## Search over share of Ba replaced by Sr for a chosen volume per atom of BaSnO3 (cubic perovskite)

Which share of Ba replaced by Sr brings the volume per atom of BaSnO3 (cubic perovskite) to 13.616 Å³, give or take 0.040 Å³? The answer comes from PBEsol calculations in VASP. At present, the runs are limited to 0, 25, 75 and 100 %.

At 100 %, the starting run gives 13.424 Å³. With the first run at an extreme setting and a result below the target, there is no room to go further out. The search continues with 75 % and obtains 13.597 Å³. That result is close enough to 13.616 Å³, and the search stops after two runs.